The task is to find which of 12 crystals that contain titanium has a longitudinal speed of sound of 6.421 km/s, within 0.070 km/s. The longitudinal speed of sound is calculated one candidate at a time with SevenNet-0 in SevenNet. Here is the mean nearest-neighbour distance of each candidate, taken from earlier calculations:

| candidate | mean nearest-neighbour distance (Å) |
|---|---|
| Hf2TiC2O (I4/mmm) | 2.20 |
| TiRuPb2O6 (Fm-3m) | 2.15 |
| TiAl2Ag (P4/mmm) | 2.81 |
| Mg2TiSiO6 (R-3) | 1.88 |
| Hf2Ti3TaN6 (Cm) | 2.16 |
| HfTi2Nb2N5 (R3m) | 2.17 |
| HfTiCN (I-4m2) | 2.19 |
| HfTiNb2O8 (Pm) | 2.02 |
| Hf2Ti3MoN6 (Cm) | 2.12 |
| TiAl3 (Cu3Au type) | 2.81 |
| Ti3Al8W (Amm2) | 2.71 |
| Ti3Co3Si2Ge (P-6) | 2.43 |

The choice is guided by earlier results for crystals that contain titanium: in those, a larger mean nearest-neighbour distance mostly came with a lower longitudinal speed of sound.

1. I started with TiAl2Ag, which gives 4.813 km/s.
2. Since the value falls short, the next candidate is Ti3Co3Si2Ge, whose mean nearest-neighbour distance of 2.43 Å is smaller. The result is 6.127 km/s.
3. This is less than the target, which points toward a smaller mean nearest-neighbour distance. Hf2TiC2O, with 2.20 Å, gives 6.112 km/s.
4. The rule of thumb did not hold for Hf2TiC2O, whose value moved away from the target. The mean nearest-neighbour distance is only part of the picture, and the search goes on. Since the value falls short, the next candidate is Hf2Ti3MoN6, whose mean nearest-neighbour distance of 2.12 Å is smaller. The result is 6.438 km/s.

That is close enough to 6.421 km/s, so the search stops with this crystal.